Target: a density of 2.64 g/cm³, within 0.09 g/cm³, among 13 crystals that contain sulfur. Candidates are computed one by one using rev-vdW-DF2 in VASP.

Listed below is the mean atomic mass of each candidate, already known:

| candidate | structure | mean atomic mass (u) |
|---|---|---|
| HfNbTe3S | P3m1 | 114 |
| Ge8Se7S | Pm | 73 |
| NbMoSe3S | P3m1 | 76 |
| In2SeS | Pm | 85 |
| Zr2Te3S | P-3m1 | 100 |
| Sb4Te2Se3S | Cm | 101 |
| Ni2SI2O | Pmm2 | 70 |
| TaWSeS3 | P3m1 | 90 |
| TaWMo2S8 | P3m1 | 68 |
| BiSb3Se2S4 | Pm | 86 |
| Mo4Se7S | P3m1 | 81 |
| Ge2Pb2Te2SeS | Pm | 116 |
| Ca2MgS3 | Immm | 33 |

For crystals that contain sulfur, earlier results mostly pair a higher mean atomic mass with a higher density, and this guides the search.

We start with HfNbTe3S, which gives 7.23 g/cm³. Too high. Next is Ca2MgS3, with the lower mean atomic mass of 33 u, giving 2.63 g/cm³. That is within tolerance. This crystal is the one looked for, and the search ends.